Task: set the biaxial strain in the (0001) plane so that the in-plane stress of VInP2Br2 (P-6m2) is 0.97 GPa, within 0.10 GPa. Method: LDA. Program: SIESTA. Only the settings -1, -0.5, +0.5 and +1 % can be computed.

First run at +1 %. Result: 1.30 GPa.

Result so far: too high. From physics, more stretching needs more tensile stress. The search therefore continues with +0.5 %, which gives 0.65 GPa.

The target 0.97 GPa falls between two neighbouring settings, +0.5 % and +1 %. Neither result is within the tolerance. The search stops here. The nearest result comes from +0.5 % and is 0.65 GPa. Interpolating linearly, the target would be reached at about +0.75 %.